### Biaxial strain in the (0001) plane required for a target volume per atom in GaGe3BiTe6 (R3m)

The question was at which biaxial strain in the (0001) plane the volume per atom of GaGe3BiTe6 (R3m) reached 28.56 Å³, within 0.05 Å³. It was answered with rev-vdW-DF2 calculations in VASP. Runs were available for -2.4, -1.2, 0, +1.2 and +2.4 %, and only for these.

A first run was made at 0 %. It gave 28.83 Å³.

The value so far was too high. Because stretching a crystal usually gives it more volume, the next run used -2.4 %, which gave 28.28 Å³.

The straight line through the last two points crossed the target at about -1.2 %. At -1.2 %, the nearest setting, the result was 28.56 Å³.

This result, 28.56 Å³ at -1.2 %, met the target, and the search stopped after three runs.